Here the task is to find which biaxial strain in the (0001) plane gives NaCrS2 (R-3m) a band gap of 0.700 eV, within 0.010 eV, and PBEsol calculations in VASP 6.6.1 do the work. Now, runs can be done at -3, -2, -1 and 0 %, but not at any other setting.

The first run is at 0 %, and it comes out at 0.873 eV.

The first run lay at the limit of the available settings, and its value is too high. Of the settings left, -1 % is taken next. The result is 0.789 eV.

From the last two runs, a straight line suggests about -2.1 %. So -2 % is next, being the nearest we have, and it comes out at 0.704 eV.

So we have hit the target of 0.700 eV within the tolerance, and it took three runs in total.